### Control of the volume per atom of MgTe (wurtzite) by strain along [0001] under uniaxial stress

We sought the strain along [0001] under uniaxial stress at which the volume per atom of MgTe (wurtzite) reaches 34.69 Å³, within 0.02 Å³, using PBE calculations in VASP 6.6.1. Calculations are available only at 0, +0.8, +1.6 and +2.4 %.

The first run, at 0 %, gave 34.46 Å³.

So far the result is too low. It is known that stretching a crystal usually gives it more volume. The search therefore moves to +0.8 %. There the value is 34.58 Å³.

Drawing a straight line through the last two results gives about +1.53 % for the target. The closest setting available, +1.6 %, gave 34.69 Å³.

This meets the tolerance. In total, the search required three runs.